This section describes a search for the thickness of a film with (110) faces that brings the electron affinity of MgZnO2 (P4/mmm) to 2.713 eV, within 0.007 eV. All runs use HSE06@PBE in GPAW 26.7.0. Prior to these calculations, all structures were relaxed with LDA. The set of admissible settings is restricted to 6.3, 8.4, 10.5 and 12.6 Å.

The search begins at 10.5 Å, where the result is 2.601 eV.

The result lies below the target. To establish which way the value moves, a further run is made at 6.3 Å. It yields 2.711 eV. The result matches the target within the tolerance, and the workflow stops after two runs.